### Strain along [100] under uniaxial stress needed for a chosen mean nearest-neighbour distance in Ti3VSi4 (Pmmm)

This search finds the strain along [100] under uniaxial stress for which the mean nearest-neighbour distance of Ti3VSi4 (Pmmm) equals 2.5849 Å within 0.0020 Å. Calculations: PET-OMat-S, UPET. The available settings are -2.4, -1.2, 0, +1.2 and +2.4 %. No other settings can be run.

Starting at 0 % yields 2.5758 Å. The value so far is too low. Since stretching a crystal usually moves its atoms apart, the next setting is +1.2 %. It gives 2.5862 Å. The result meets the tolerance. We stop here. Exactly 2.5849 Å would need about +1.05 %, by interpolation between runs.